Adjusting the pressure to obtain a target mean nearest-neighbour distance for LaFeO3 (cubic perovskite)

Calculations with PBE in VASP were used to establish the pressure at which LaFeO3 (cubic perovskite) attained a mean nearest-neighbour distance of 2.0847 Å, with a tolerance of 0.0010 Å. The grid of settings comprised 0, 2, 4 and 6 GPa only.

The search began at 0 GPa, where the value was 2.0947 Å. The run so far had given a value that was too high. The next setting, 4 GPa, was taken on the side indicated because pressure usually brings the atoms closer together. It yielded 2.0746 Å. According to a linear estimate based on the last two runs, the target lay at about 2.0 GPa. The next run was therefore made at 2 GPa, giving 2.0851 Å. This lay close enough to the target of 2.0847 Å, and the search stopped after three runs.